**Screening crystals of space group P-4m2 for a chosen volume per atom**

The aim is to find, among 12 crystals of space group P-4m2, a crystal whose volume per atom is 20.44 Å³ to within 0.80 Å³. Each candidate is calculated in turn with PBEsol using VASP 6.6.1. For all candidates the mean atomic mass is known in advance, as shown in the following table.

```
candidate   mean atomic mass (u)
Mn3In2Co3                     71
TaSiC2                        58
Hf2SiGeS2                     87
Al4Bi3As                     101
GaIn3As4                      89
Zr2HfSiO8                     43
Co4Ni3Cu                      59
AlB2N3                        15
Hf2AgSb3                     138
MnCo2Ni4Ru                    64
GaAgTe2                      108
Na2AgBiSb2                   101
```

Earlier results for crystals of space group P-4m2 show that those with a higher mean atomic mass mostly have a larger volume per atom, which helps guide the choice of the next candidate. The search begins with Mn3In2Co3, for which the volume per atom is 13.57 Å³. Being too low, this calls for a candidate with a mean atomic mass that is higher. Al4Bi3As, at 101 u, gives 29.49 Å³. Following a linear estimate based on the last two results, a mean atomic mass near 84 u should hit the target. Among the candidates left, Hf2SiGeS2 (87 u) is nearest and gives 16.48 Å³. A straight line through the last two results puts the target at a mean atomic mass of about 91 u. Of the remaining candidates, GaIn3As4 comes closest at 89 u, and it gives 26.83 Å³. Unfortunately this one ends without a hit. Every result so far, read together with the rule that steered the search, points to a mean atomic mass between 87 u and 89 u, and none of the candidates we haven't tried yet lies in that range. For the record, Hf2SiGeS2 came closest to 20.44 Å³ with 16.48 Å³.